Using VASP with r2SCAN, we calculate the maximum gap near the Fermi level of 12 point defects in crystals that contain magnesium one at a time, until one reaches 1.919 eV within 0.200 eV. Known values of the distance to the site's neighbours, taken from earlier calculations, are given for all candidates in the table.

| candidate | crystal structure | defect | mean distance to neighbours (Å) |
|---|---|---|---|
| Mg2Zn3O5 | R3m | Ag-doped, cell of 30 atoms | 2.2107 |
| CaMgF4 | I4_1md | Au-doped, cell of 24 atoms | 2.2708 |
| BaMg2Bi2 | P-3m1 | 8.33% Sn | 2.8927 |
| MgZn3O4 | P3m1 | 16.7% Ag | 2.1895 |
| CaMgC2O6 | R-3 | Al-doped, cell of 40 atoms | 1.7251 |
| MgHg3Te4 | I-42m | Sb-doped, cell of 32 atoms | 2.7493 |
| Na2MgC2O6 | R-3 | Pb-doped, cell of 44 atoms | 2.6146 |
| KNaMg2F6 | P4/mmm | 16.7% O | 2.0238 |
| MgGeAs2 | I-42d | Ag-doped, cell of 40 atoms | 2.5728 |
| Mg4Zn3O7 | R3m | 25% Ag | 2.4420 |
| Mg2Zn4Se3S3 | P3m1 | Al-doped, cell of 36 atoms | 2.3460 |
| MgZnSiO4 | Cm | Ga-doped, cell of 28 atoms | 1.8642 |

Guiding the search is a trend seen earlier in point defects in crystals that contain magnesium, whose members with a larger distance to the site's neighbours mostly show a smaller maximum gap near the Fermi level.

Starting from Au-doped CaMgF4, the calculated maximum gap near the Fermi level is 2.380 eV. The value lies above the target. Next is Al-doped Mg2Zn4Se3S3, whose distance to the site's neighbours of 2.3460 Å is larger, and it gives 1.998 eV. The search is therefore over: this crystal meets 1.919 eV.